The lattice parameter a of In2Ge2O7 (C2/m) as a function of the pressure

In this section I look for the pressure that brings the lattice parameter a of In2Ge2O7 (C2/m) to 6.608 Å, within 0.005 Å, with calculations done in UPET at the PET-OMAD-S level. Only the settings 0, 5, 10 and 15 GPa were available for the runs.

A first run was made at 0 GPa and gave 6.655 Å. Physics gives a clear hint here: pressure usually shortens the lattice parameters. With the value too high, the next setting to try was 10 GPa, and it produced 6.577 Å. According to a straight line through the last two points, the target lies at about 6.0 GPa. The nearest setting that can be used is 5 GPa, which gives 6.607 Å. As this falls within the allowed deviation from 6.608 Å, the search stopped here, having taken three runs in total.